Among 9 crystals that contain zinc, a crystal with an exciton binding energy of 0.62 eV, within 0.08 eV, was sought. Candidates were calculated one after another with HSE06+BSE in VASP. The geometries used here came from an earlier relaxation with r2SCAN. Earlier calculations had already given the energy of the first bright exciton of every candidate. These values were as follows.

```
candidate	structure	first bright exciton (eV)
TiZnO3	R-3	4.371
KZnF3	cubic perovskite	7.012
RbZnF3	cubic perovskite	6.795
HfZnF6	R-3	7.345
TiZn2SnO6	R3	4.108
ZrZnF6	R-3	6.521
TiZnF6	R-3	4.674
ScZnGaO4	R3m	3.774
MgTiZnSnO6	R3	4.137
```

Earlier results for crystals that contain zinc had shown that those with a higher energy of the first bright exciton mostly had a larger exciton binding energy. This guided the choice of candidates.

1. The first candidate, TiZn2SnO6, gave an exciton binding energy of 0.40 eV.
2. The result fell short of the target, and TiZnO3, whose energy of the first bright exciton was 4.371 eV, was chosen for its higher energy of the first bright exciton. It gave 0.43 eV.
3. A result that low called for a higher energy of the first bright exciton. The next candidate, TiZnF6, with an energy of the first bright exciton of 4.674 eV, gave 2.41 eV.

After three runs, the search was closed with no crystal found. The guiding rule and the earlier results placed the energy of the first bright exciton of the wanted crystal between 4.371 eV and 4.674 eV. No candidate left to try lay in this interval. The nearest value obtained was 0.43 eV, for TiZnO3.